Which of 11 crystals of four elements has an effective electron mass of 1.709 mₑ, to within 0.070 mₑ? We calculate the effective electron mass for one candidate at a time, using LDA in Quantum ESPRESSO. Before these calculations, the structures were relaxed with r2SCAN, a different method.

For each candidate, the band gap has been calculated before, and we gather these values in the table below.

```
candidate           band gap (eV)
ZrHfTiO6 (P3m1)             1.823
ZnAlSbTe (R3m)              0.956
Mg2Zn2SeS3 (Pmm2)           1.970
MgScGaO4 (R3m)              3.224
CsPbI2Br (P4/mmm)           1.317
AlGa4In3N8 (Pm)             0.769
SiGeSn2O8 (Pmmm)            1.111
Ba2H3NO6 (P-62m)            2.691
Ti4Pb2O9F2 (C2/m)           2.293
Mg3Cd3Te5Se (P3m1)          0.532
Si2Sn2SO7 (Cm)              0.851
```

Among crystals of four elements, earlier results show that a larger band gap mostly goes with a larger effective electron mass. This trend helps us decide which candidate to try next.

1. We start with SiGeSn2O8, for which the calculation gives 0.229 mₑ.
2. That falls short, so we pick a candidate with a larger band gap, namely Ti4Pb2O9F2 (2.293 eV), which yields 1.644 mₑ.

This crystal is therefore the one we were looking for.